The task is to find the biaxial strain in the (0001) plane at which the density of ZnO (wurtzite) reaches 5.58 g/cm³, within 0.01 g/cm³. We answer this with WC calculations in SIESTA 5.4.2. The settings we are able to run are 0, +1.2, +2.4 and +3.6 %, and no others.

The first run, at 0 %, gives 5.68 g/cm³. It helps to remember that stretching a crystal usually lowers its density. Our value is too high, so +1.2 % is the next setting on the right side, and it gives 5.64 g/cm³. The last step went the right way but not far enough, so we go further, to +3.6 %. That gives 5.54 g/cm³. From the last two runs, a linear estimate puts the target at roughly +2.6 %. We run at +2.4 %, as close as we can get, and obtain 5.58 g/cm³. This value is close enough to the target, and we stop after four runs.